Which of 15 crystals that contain lithium has a volume per atom of 10.989 Å³, within 0.600 Å³? We calculate the volume per atom with PET-OMat-S in UPET, one candidate at a time.

Each candidate is listed with its mean atomic mass, which is known beforehand.

```
candidate     structure  mean atomic mass (u)
LiH2ClO            Cmcm                  12.1
LiBr          rock salt                  43.4
LiHg            WC type                 103.8
NaLiSi4N6            Cm                  18.9
LiLa2NiSb4        P-4m2                 103.8
BaLiTiH6          F-43m                  22.0
Li3La            P4/mmm                  39.9
LiAuBr2            R-3m                  90.9
KLiS             P4/nmm                  26.0
SrCa3LiGaAs4         Cm                  58.4
SrLiN          P4_2/mmc                  36.2
Li5InP           P4/mmm                  25.8
Li16Nb2N8O          R-3                  15.7
LiSe           P6_3/mmc                  43.0
LiLaPbP2           Pmmm                  83.0
```

Earlier results for crystals that contain lithium show that those with a higher mean atomic mass mostly have a larger volume per atom, and we use this to guide the choice.

We start with Li5InP, which gives 17.798 Å³.

The result lies above the target, so we pick LiH2ClO, whose mean atomic mass of 12.1 u is lower. Its result is 11.274 Å³.

That is within the tolerance, so the search ends with this crystal.